We want to know at what pressure the density of Ga2In3AsP4 (R3m) comes to 5.2 g/cm³, give or take 0.1 g/cm³. To find out, we run PBEsol in VASP. You can pick from 0, 2, 4 and 8 GPa, and no other settings are possible for the runs.

At 0 GPa, our first calculation gives 4.8 g/cm³. It helps to remember that pressure raises the density. Our value is too low, so 2 GPa is the next setting on the right side, and it gives 4.9 g/cm³. Fitting a straight line to the last two points gives about 8.0 GPa. The closest setting we can use is 8 GPa, with a result of 5.2 g/cm³. This value is close enough to the target, and we stop after three runs.